Goal: a substitution energy of 4.60 eV, within 0.20 eV, among 12 germanium-doped crystals that contain oxygen. One candidate per run, calculated with PET-OMat-S in UPET.

Earlier calculations give the change in volume per atom of each candidate:

| candidate | crystal structure | defect | change in volume (%) |
|---|---|---|---|
| ScZnInO4 | R3m | Ge-doped, cell of 28 atoms | -1.747 |
| In2O3 | R-3c | Ge-doped, cell of 30 atoms | -1.597 |
| ZrSiO4 | I4_1/amd | Ge-doped, cell of 36 atoms | 1.333 |
| ScBiTeO2 | I4mm | Ge-doped, cell of 25 atoms | -1.586 |
| ScAlO3 | R3c | Ge-doped, cell of 40 atoms | 0.449 |
| Sr3SiO | Pnma | Ge-doped, cell of 40 atoms | 0.163 |
| AlInO3 | R32 | Ge-doped, cell of 40 atoms | -1.541 |
| Zn3GaInO6 | R3m | Ge-doped, cell of 44 atoms | -1.292 |
| Ag3AsO4 | P-43n | Ge-doped, cell of 32 atoms | -1.171 |
| ScAlMgO4 | R3m | Ge-doped, +0.5% biaxial strain in the (0001) plane, cell of 28 atoms | 1.091 |
| ScGa2InO6 | P-3m1 | Ge-doped, cell of 30 atoms | 0.509 |
| BPO4 | I-4 | Ge-doped, cell of 30 atoms | 9.643 |

For germanium-doped crystals that contain oxygen, the substitution energy is mostly higher where the change in volume per atom is larger, according to earlier results. The next candidate is chosen on this basis. First, Ge-doped In2O3 is calculated. Its substitution energy is 0.84 eV. The result lies below the target, so the search moves to a larger change in volume per atom. Ge-doped ZrSiO4, at 1.333 %, gives 3.72 eV. Since the value is too low, the next candidate is Ge-doped BPO4, whose change in volume per atom is larger (9.643 %). Result: 4.42 eV. The search stops here, since this crystal matches 4.60 eV.